Screening crystals that contain antimony for a target effective electron mass

The candidates are 11 crystals that contain antimony. The goal is an effective electron mass of 0.282 mₑ, within 0.020 mₑ. Each candidate is calculated separately with PBE in SIESTA.

The table below gives the known band gap of each candidate. The values are taken from earlier calculations.

\begin{tabular}{lr}
\hline
candidate & band gap (eV) \\
\hline
Cs3BiSbBr9 (P3m1) & 2.325 \\
Al4In4SbAs3P4 (R3m) & 0.764 \\
Bi3SbPClO4 (Cm) & 0.867 \\
Al2GaSb2As (Imm2) & 0.468 \\
TaAl2SbO8 (Cm) & 2.095 \\
Al5Sb2As2P (Cm) & 1.027 \\
Al4Sb2AsP (R3m) & 0.449 \\
Al2In3Sb2P3 (Cm) & 0.355 \\
K6BiSbO8 (P2) & 0.756 \\
Y2BiSbO7 (Imma) & 2.612 \\
Na4VSbAs4 (I222) & 0.933 \\
\hline
\end{tabular}

Earlier results for crystals that contain antimony show that those with a larger band gap mostly have a larger effective electron mass. This guides the choice of candidates. The search begins with Al5Sb2As2P, which gives an effective electron mass of 0.362 mₑ. Since the value is too high, the next crystal needs a smaller band gap. Bi3SbPClO4 has a band gap of 0.867 eV. Its calculated value is 0.309 mₑ. A straight line through the last two results puts the target at a band gap of about 0.785 eV. Among the remaining candidates, Al4In4SbAs3P4 comes nearest, at 0.764 eV. It gives 0.082 mₑ. The interval for the wanted band gap is now bounded by 0.764 eV and 0.867 eV. This interval follows from the results so far and the search rule. No untried candidate lies inside it, so the search ends here. In total, three runs were made. The nearest value came from Bi3SbPClO4, at 0.309 mₑ.